This record asks which of 14 crystals that contain scandium has an effective hole mass of 0.75 mₑ, to within 0.05 mₑ. The effective hole mass is calculated for one candidate at a time with LDA in GPAW.

The candidates and their band gaps, as obtained in earlier calculations, are as follows:

```
candidate,band gap (eV)
ScInN2 (R-3m),1.81
KScTe2 (R-3m),0.53
Sc2GaInO6 (P-3m1),2.33
ScAlBi2O6 (R3),2.95
Sc2AlIn3N6 (C2/m),2.19
ScPdSb (half-Heusler),0.32
ScAlSe3 (P3m1),1.13
ScAl2BiO6 (I-42m),2.66
ScZnAlO4 (Imma),3.60
LiScO2 (P4_12_12),4.33
Sc2InN3 (P-3m1),0.93
ScAgI4 (P2/m),0.62
MgSc4ZnO8 (F-43m),3.63
BaCaScTaO6 (F-43m),3.09
```

Among crystals that contain scandium, a larger band gap has mostly gone with a larger effective hole mass in earlier results. The search used this as a guide.

1. ScZnAlO4 is calculated first and gives 0.93 mₑ.
2. As the result exceeds the target, the next candidate has a smaller band gap. BaCaScTaO6 (3.09 eV) yields 1.23 mₑ.
3. The rule of thumb fails for BaCaScTaO6: its result is further from the target than before. Band gap therefore cannot be the only factor, and the search continues. As the result exceeds the target, the next candidate has a smaller band gap. Sc2GaInO6 (2.33 eV) yields 0.73 mₑ.

The result lies within the tolerance, which makes this the crystal being looked for.